## Reaching a target volume per atom in CdSe (wurtzite) by adjusting the biaxial strain in the (0001) plane

Using PBEsol in VASP 6.6.1, we look for the biaxial strain in the (0001) plane that brings the volume per atom of CdSe (wurtzite) to 28.40 Å³, with a tolerance of 0.05 Å³. The available settings are limited to -1.6, -0.8, 0, +0.8 and +1.6 %.

We start at 0 % and get 28.25 Å³.

Our current value is too low, and stretching a crystal usually gives it more volume. The search therefore moves to +1.6 %, which gives 28.74 Å³.

The last two runs, joined by a straight line, put the target at roughly +0.49 %. At +0.8 %, the closest setting to that, the result is 28.49 Å³.

The search ends without a match. The target of 28.40 Å³ falls between the results of the neighbouring settings 0 % and +0.8 %, yet both miss it by more than the tolerance. Of the two, +0.8 % comes closest with 28.49 Å³. Drawing a straight line between them puts the target at about +0.50 %.